This section determines the biaxial strain in the (001) plane at which the volume per atom of Ga3Pd7 (C2/m) reaches 14.85 Å³, within 0.02 Å³. The question is answered by calculations with PBE in the unnamed code. Only the settings -3, -2, -1 and 0 % are accessible to calculation.

The first run, at 0 %, gives 15.09 Å³. The result so far is too high. The relation that stretching a crystal usually gives it more volume determines the side on which the search continues, and the calculation at -2 % yields 14.86 Å³. The value falls within the accepted tolerance, which brings the search to an end after two runs.